**Locating the thickness of a film with (001) faces at which CsCl (rock salt) reaches a target band gap**

Using VASP with HSE06, we locate the thickness of a film with (001) faces at which CsCl (rock salt) reaches a band gap of 5.456 eV to within 0.020 eV. All calculations use structures that we first relax with PBE. The available settings are limited to 3.5, 7.1, 10.6 and 14.2 Å.

A first run at 14.2 Å gives a value of 5.761 eV. Since the first run starts from the edge of the range and gives too high a value, the search can only move one way. The run with 10.6 Å follows and gives 5.748 eV.

The direction is right but the step too small, so the next run uses 7.1 Å and gives 5.718 eV. The last step went the right way but not far enough, so we continue to 3.5 Å. This gives 5.451 eV. This satisfies the tolerance, and the search concludes.